**Matching a wanted maximum zone-centre phonon frequency without LO shift within crystals of three elements**

We search 11 crystals of three elements for a maximum zone-centre phonon frequency without LO shift of 298.2 cm⁻¹, allowing 20.0 cm⁻¹. The maximum zone-centre phonon frequency without LO shift of each candidate is computed separately with PBEsol in GPAW.

Earlier calculations give the mean nearest-neighbour distance of each candidate:

| candidate | structure | mean nearest-neighbour distance (Å) |
|---|---|---|
| AlCuAg | half-Heusler | 2.528 |
| ScInN2 | R-3m | 2.259 |
| CaAuP | half-Heusler | 2.760 |
| VBS4 | I-4 | 1.965 |
| Ni2AuSn | Heusler | 2.647 |
| Pb2SeS | P-4m2 | 2.855 |
| CaInAs | P6_3/mmc | 3.040 |
| Al2GeSe | I-42d | 2.465 |
| NbCoRu2 | P4/mmm | 2.666 |
| TaMoC2 | Imm2 | 2.184 |
| TaRuSb | half-Heusler | 2.649 |

Candidates are chosen using a trend seen in earlier results for crystals of three elements. Those with a larger mean nearest-neighbour distance mostly show a lower maximum zone-centre phonon frequency without LO shift.

The first result, for ScInN2, is 578.6 cm⁻¹.

Too high. The next choice is CaAuP, whose mean nearest-neighbour distance of 2.760 Å is larger, and its result is 230.9 cm⁻¹.

A linear estimate from the last two results gives a mean nearest-neighbour distance of about 2.663 Å. The closest remaining candidate is NbCoRu2, at 2.666 Å, which yields 230.9 cm⁻¹.

Too low. The next choice is Al2GeSe, whose mean nearest-neighbour distance of 2.465 Å is smaller, and its result is 386.9 cm⁻¹.

From the last two results, a linear estimate points to a mean nearest-neighbour distance of roughly 2.579 Å. Among those left, AlCuAg is closest with 2.528 Å. It returns 243.8 cm⁻¹.

The search ends without a match. From the results so far and the rule that guided the search, the wanted crystal should have a mean nearest-neighbour distance between 2.465 Å and 2.528 Å, but none of the untried candidates lies in that range. The closest result was that of AlCuAg, at 243.8 cm⁻¹.